The aim of this search is the strain along [0001] under uniaxial stress that brings the transverse strain of HfTi2V2N5 (R-3m) to -0.50 % within 0.05 %. All runs use r2SCAN in VASP. Runs are possible only at -1.6, -0.8, +0.8 and +1.6 %, so the answer has to come from these settings.

I started at -1.6 %, which gives 0.50 %. The value so far was too high. Since a crystal that is stretched in one direction usually shrinks across it, I moved to -0.8 %, on the side this points to, and obtained 0.26 %. Drawing a straight line through the last two results, I estimate the target at roughly +1.73 %. I ran the closest available setting, +1.6 %, and got -0.49 %. With that, the target of -0.50 % is met within the tolerance, after three runs in total.

The following table gathers the runs discussed above, listed in the sequence in which I performed them.

| strain (%) | transverse strain (%) |
|---|---|
| -1.6 | 0.50 |
| -0.8 | 0.26 |
| 1.6 | -0.49 |